Among 14 films that contain silicon, a crystal with a work function of 4.66 eV, within 0.06 eV, was sought. Candidates were calculated one after another with PBEsol in the unnamed plane-wave code.

Values of the mean nearest-neighbour distance, taken from earlier calculations, were available for all candidates and are listed below.

```
candidate	crystal structure	film	mean nearest-neighbour distance (Å)
AlMoSi(001)	–	8 Å, Al at the surface	2.59
Si3GeC(010)	Cm	5.3 Å	2.03
NiPdSi2(010)	Pmn2_1	21.5 Å	2.33
CoNiSi2(001)	P2_1	4.4 Å	2.27
Ti2IrRuSi4(100)	–	8 Å, Ru at the surface	2.42
NbSiAs(100)	P4/nmm	5.2 Å	2.57
Ni2Pd4Si3(010)	Amm2	15.9 Å	2.35
PtSi(100)	Pnma	11.2 Å	2.39
BaSi2(10-11)	P6/mmm	17.3 Å	2.68
HfTiSi2Ge2(110)	F222	6.4 Å	2.49
TiNiSi4(11-20)	R-3m	9.1 Å	2.33
Hf2TaSi2(100)	P4/mbm	10.2 Å	2.57
SrPt2Si(11-20)	P6_222	10.3 Å	2.49
Co2CuAgSi4(010)	–	11 Å, Ag at the surface	2.30
```

Earlier results for films that contain silicon had shown that those with a larger mean nearest-neighbour distance mostly had a smaller work function. This guided the choice of candidates.

The first candidate, NiPdSi2(010), gave a work function of 4.82 eV.

Since the value was above the target, the search moved to a larger mean nearest-neighbour distance with PtSi(100), at 2.39 Å, which gave 5.05 eV.

PtSi(100) did not follow the expected trend. Its result lay further from the target, showing that more than the mean nearest-neighbour distance mattered, and the search continued from there. Since the value was above the target, the search moved to a larger mean nearest-neighbour distance with HfTiSi2Ge2(110), at 2.49 Å, which gave 4.64 eV.

The result matched the target of 4.66 eV within the tolerance, so this crystal was the one sought.